The question was which of 12 crystals of space group P4/mmm that contain copper has a shear modulus of 45.3 GPa, to within 3.0 GPa. I calculated the shear modulus for one candidate at a time with HSE06 in the unnamed code.

Here are the formation energies of the candidates, as known from previous calculations:

| candidate | formation energy (eV/atom) |
|---|---|
| TiAl5Cu | −0.23 |
| TiAlCu2 | −0.21 |
| La2CdCu | −0.25 |
| TaAlCu2 | −0.09 |
| La2CuAg | −0.21 |
| La2CuPd | −0.51 |
| La2CuAu | −0.48 |
| AlCu2W | 0.10 |
| Y3Zn2Cu | −0.34 |
| NbCu6Mo | 0.30 |
| NbAlCu2 | −0.11 |
| AlCu2Mo | 0.03 |

Among crystals of space group P4/mmm that contain copper, a higher formation energy usually goes with a higher shear modulus, at least in earlier results. That steered which candidates I picked.

AlCu2Mo was calculated first and gave a shear modulus of 86.1 GPa. Too high, so I moved to a crystal with a lower formation energy, namely Y3Zn2Cu (−0.34 eV/atom), which gave 34.0 GPa. Fitting a straight line to the last two results gives a formation energy of −0.26 eV/atom or so for the target. Among the rest, La2CdCu is closest at −0.25 eV/atom, and its value came to 19.9 GPa. With La2CdCu the search went backwards, despite the rule of thumb, so the formation energy evidently isn't everything. Being below the target, this pointed towards a higher formation energy, so I took TaAlCu2 next, with a formation energy of −0.09 eV/atom, and got 77.6 GPa. Since the result is above the target, I picked TiAl5Cu, whose formation energy is lower, at −0.23 eV/atom. It came out at 46.5 GPa. This crystal fits the target, so no further candidates needed checking.